The question to be answered is at which volume per atom the pressure of Tl (Pm-3m) reaches 3.3 GPa, within 0.2 GPa. It is answered by calculations with revPBE in VASP. Only a limited set of settings is available for the calculations, namely 31.914, 33.365, 34.815, 37.717, 39.167 and 40.618 Å³.

First, the calculation is carried out at 40.618 Å³. The result is −1.5 GPa. It is known that a smaller volume means a higher pressure. With the current value too low, the setting is therefore moved to 39.167 Å³, and −1.1 GPa is obtained. Since the last step did not go far enough, 34.815 Å³ is tried next, in the same direction. The result is 0.8 GPa. The change was in the right direction but too small. A run at 31.914 Å³, further along, yields 3.2 GPa. This value is accepted, as it lies within the tolerance of the target.